Volume per atom of MoP (WC type) as a function of biaxial strain in the (10-10) plane

The question addressed is at which biaxial strain in the (10-10) plane the volume per atom of MoP (WC type) comes to 14.69 Å³, within 0.05 Å³. It is answered with PBE calculations in VASP. No settings other than 0, +1.5, +3 and +4.5 % can be used for runs.

A first run is made at 0 % and gives 14.53 Å³.

Because stretching a crystal usually gives it more volume, and the value so far is too low, the search was moved to +1.5 %. A value of 14.80 Å³ was found. Neither 0 % nor +1.5 % gives a result within the tolerance, although the target of 14.69 Å³ lies between them and no setting exists between the two. The best of them is +1.5 %, at 14.80 Å³. A straight line between their results meets 14.69 Å³ at about +0.9 %.